One candidate at a time, PBEsol calculations in GPAW 26.7.0 give the formation energy of 10 crystals that contain titanium, until one reaches -2.9967 eV/atom within 0.1000 eV/atom. Values of the mean nearest-neighbour distance, known from earlier calculations, are available for every candidate:

| candidate | structure | mean nearest-neighbour distance (Å) |
|---|---|---|
| SrMgTi2O6 | Fm-3m | 2.09 |
| HfTi3 | P6_3/mmc | 2.89 |
| TiTa | WC type | 2.89 |
| TiSiGe | Fdd2 | 2.57 |
| KScTi2O6 | Pmm2 | 1.95 |
| TiTaMo2 | P4/mmm | 2.74 |
| Ti3Ir3Si2Ge | P-62m | 2.49 |
| NaTi2BiO6 | P4/mmm | 2.08 |
| TiVSiC | R3m | 2.18 |
| TiW | CsCl type | 2.72 |

In crystals that contain titanium, the formation energy is mostly higher when the mean nearest-neighbour distance is larger, as earlier results show. The search uses this trend to pick candidates.

1. First calculated is Ti3Ir3Si2Ge. Its formation energy comes out as -0.8919 eV/atom.
2. To lower the result, the search moves to a smaller mean nearest-neighbour distance, choosing KScTi2O6 (1.95 Å). Its result is -3.0212 eV/atom.

That is within the tolerance, which ends the search with this crystal.